The question here is at which biaxial strain in the (0001) plane the minimum direct gap of PbS (P6_3mc) reaches 1.287 eV, within 0.020 eV. Calculations with GLLB-SC in GPAW 26.7.0 answer it. Before these calculations, the structures were relaxed with r2SCAN+rVV10, which is a different method from the one used for the values here. One thing to be aware of is that the setting cannot be varied freely. Runs are possible at -2, -1, 0, +1 and +2 % and at no other values.

I started at -1 %, which gives 1.167 eV. That is too low, and one run alone does not tell which way to go, so the second run is at 0 %. It gives 1.072 eV. From the last two runs, a linear estimate gives about -2.3 %. Taking the nearest available setting, -2 %, the result is 1.296 eV. This is close enough to the target of 1.287 eV, and the search ends after three runs.